Using LDA in Quantum ESPRESSO, we calculate the electron affinity of 13 single layers one at a time until one lies within 0.060 eV of 4.614 eV. The crystal structures were relaxed with r2SCAN before these calculations.

Previous calculations provide the band gap of each candidate. The table lists them.

<table>
<tr><th>candidate</th><th>band gap (eV)</th></tr>
<tr><td>Zn3CdBr8</td><td>3.218</td></tr>
<tr><td>Pt2SnS6</td><td>1.390</td></tr>
<tr><td>W2MoS6</td><td>1.641</td></tr>
<tr><td>NbS2Br2</td><td>1.574</td></tr>
<tr><td>In2SeS</td><td>1.459</td></tr>
<tr><td>NbS2I2</td><td>1.449</td></tr>
<tr><td>ZrNCl</td><td>1.881</td></tr>
<tr><td>ZrS3</td><td>1.056</td></tr>
<tr><td>GeP</td><td>1.541</td></tr>
<tr><td>ZrSn3S8</td><td>0.605</td></tr>
<tr><td>GeSn2Se6</td><td>0.307</td></tr>
<tr><td>TiS3</td><td>0.166</td></tr>
<tr><td>NbS2Cl2</td><td>1.642</td></tr>
</table>

The search is guided by earlier results for single layers: where the band gap is larger, the electron affinity is mostly smaller.

1. The search begins with GeSn2Se6, which gives 5.764 eV.
2. This is too high, so the next candidate has a larger band gap: ZrNCl, with 1.881 eV. It gives 5.047 eV.
3. The value is too high. Zn3CdBr8, with a larger band gap of 3.218 eV, comes next and gives 4.020 eV.

The search ends without a match. Based on the results so far and the search rule, the wanted crystal should have a band gap between 1.881 eV and 3.218 eV, but none of the untried candidates falls in that range. The closest result came from ZrNCl, with 5.047 eV.